Data for TiRh (P4/mmm): density of states near the Fermi level against biaxial strain in the (001) plane

Calculations with rSCAN in Quantum ESPRESSO were used to determine the biaxial strain in the (001) plane at which the density of states near the Fermi level of TiRh (P4/mmm) reaches 1.20 states/eV per atom, within 0.01 states/eV per atom. The crystal structures had been relaxed with r2SCAN before these calculations. No settings other than 0, +1.2, +2.4 and +3.6 % were considered in the calculations.

At 0 %, the first run yields 1.11 states/eV per atom. A value that was too low was obtained in the first run, which used one of the two extreme settings. The remaining candidates all lay on one side, and +2.4 % was taken next. The result was 1.20 states/eV per atom. This value lies within the tolerance, so the search was concluded after two runs.